Tuning the lattice parameter c of In2SeS (P3m1) through the pressure

The lattice parameter c of In2SeS (P3m1) should come to 15.41 Å, within 0.05 Å. I searched for the pressure that does this, using PBE+D3(BJ) in VASP. Keep in mind that the settings are limited to 0, 1.5, 3 and 6 GPa.

At 1.5 GPa, the result was 15.93 Å. The value so far is too high. We know that pressure usually shortens the lattice parameters. So I tried 3 GPa next. It gives 15.69 Å. A linear estimate from the last two runs puts the target near 4.7 GPa. I used 6 GPa, the closest setting available. The result was 15.40 Å. This lies within the tolerance of the target. The search took three runs.

The table below lists every run in order.

| pressure (GPa) | c (Å) |
|---|---|
| 1.5 | 15.93 |
| 3 | 15.69 |
| 6 | 15.40 |